There are 11 candidates, all of them crystals of space group R3m that contain carbon. We want one with a minimum direct gap of 2.867 eV, accurate to 0.100 eV. The calculations use r2SCAN, run in VASP. The crystal structures were relaxed beforehand with PBE.

For all candidates, the mean atomic mass is known in advance. The values are as follows.

| candidate | mean atomic mass (u) |
|---|---|
| TiInCN | 47.18 |
| SiC4 | 15.23 |
| TaBC2 | 53.95 |
| Si4SnC5 | 29.11 |
| Si3SnC4 | 31.38 |
| GeSiC2 | 31.18 |
| SiPbC2 | 64.83 |
| SiSnC2 | 42.70 |
| SiC3 | 16.03 |
| Zr2Si3C5 | 32.68 |
| HfSiC2 | 57.65 |

Among crystals of space group R3m that contain carbon, a higher mean atomic mass mostly goes with a smaller minimum direct gap. This is known from earlier results. It helps us choose the next candidate. Step 1: calculate SiC4. The result is 3.010 eV. The result exceeds the target. The next candidate should have a higher mean atomic mass. We take Si4SnC5, whose mean atomic mass is 29.11 u, and obtain 2.929 eV. The result agrees with the target 2.867 eV within the tolerance. The search ends with this crystal after two runs.